In this exercise, the biaxial strain in the (0001) plane is varied until the volume per atom of Ga4C3 (R-3m) lies within 0.03 Å³ of 12.49 Å³. The volume per atom is calculated with r2SCAN in the unnamed plane-wave code. You may choose from -1.6, -0.8, 0, +0.8 and +1.6 %, and no other settings are possible.

A first calculation at 0 % yields 12.33 Å³. So far the result is too low, and it is known that stretching a crystal usually gives it more volume. The search therefore continues with +1.6 % and obtains 12.63 Å³. Next, a linear estimate from the last two runs gives about +0.85 %, so the run is made at +0.8 %. It gives 12.48 Å³. With this, the result is within the tolerance and we stop after three runs.